The question is which of 13 crystals of space group Pmmn reaches a formation energy of -2.245 eV/atom, within 0.100 eV/atom. We answer it by calculating one candidate after the other with PBEsol in VASP 6.6.1. Below is the mean nearest-neighbour distance of each candidate, taken from earlier calculations.

| candidate | mean nearest-neighbour distance (Å) |
|---|---|
| TiNb | 2.704 |
| CaZnO2 | 2.167 |
| VNi3 | 2.453 |
| MgPbS2 | 2.657 |
| Fe2TeSe | 2.478 |
| NaTa3O8 | 1.904 |
| CuAg | 2.640 |
| Rb3AuGe4 | 2.884 |
| LiTa3O8 | 1.866 |
| KTa3O8 | 1.934 |
| CoNiSi4 | 2.291 |
| HfNbN2 | 2.210 |
| AlCu3 | 2.558 |

To choose the next candidate, we use a trend seen in earlier results for crystals of space group Pmmn: where the mean nearest-neighbour distance is larger, the formation energy is mostly higher as well. Starting with VNi3, we obtain -0.265 eV/atom. The result is above the target. We therefore try NaTa3O8, with a smaller mean nearest-neighbour distance of 1.904 Å, and obtain -2.793 eV/atom. A linear estimate from the last two results points to a mean nearest-neighbour distance of about 2.023 Å. Of those left, KTa3O8 is nearest at 1.934 Å. It gives -2.824 eV/atom. For KTa3O8, the result went the wrong way despite the rule of thumb. Clearly the mean nearest-neighbour distance does not decide everything, and the search goes on. We fall short of the target, so the next candidate is HfNbN2, with a larger mean nearest-neighbour distance of 2.210 Å. Its result is -1.649 eV/atom. A straight line through the last two results puts the target at a mean nearest-neighbour distance of about 2.070 Å. Among the crystals left, CaZnO2 comes nearest, with 2.167 Å, and it gives -2.197 eV/atom. That is close enough to the target of -2.245 eV/atom, so this crystal is our answer.